Which of 13 crystals of three elements has a mean nearest-neighbour distance of 2.7207 Å, within 0.0300 Å? The mean nearest-neighbour distance is calculated with LDA in GPAW 26.7.0, one candidate at a time. The mean atomic mass of the candidates, known in advance, is listed below.

| candidate | structure | mean atomic mass (u) |
|---|---|---|
| GaInTe2 | P6_3mc | 109.9 |
| NbBiSe4 | P-6m2 | 103.0 |
| MgHgSe2 | R3m | 95.7 |
| CaPdH3 | cubic perovskite | 29.9 |
| NbSeS | R3m | 68.0 |
| Al2CuPt | P4/mmm | 78.1 |
| Ti2GeO6 | C222 | 29.4 |
| Li9BiSb2 | Immm | 42.9 |
| Si6SnC | R3m | 37.4 |
| Zr3Ti3Hg2 | R32 | 102.3 |
| Sc3Ga3In2 | P-6m2 | 71.7 |
| RhRu3N | Pm-3m | 84.0 |
| Cu3Ag3Sb2 | Pmm2 | 94.7 |

Earlier results for crystals of three elements show that those with a higher mean atomic mass mostly have a larger mean nearest-neighbour distance. This guides the choice among the candidates.

The first candidate is Cu3Ag3Sb2, with a mean nearest-neighbour distance of 2.6617 Å.

This is too low, so the next candidate has a higher mean atomic mass: Zr3Ti3Hg2, at 102.3 u. It gives 2.7057 Å.

At 2.7057 Å, Zr3Ti3Hg2 reaches the target of 2.7207 Å, after two runs.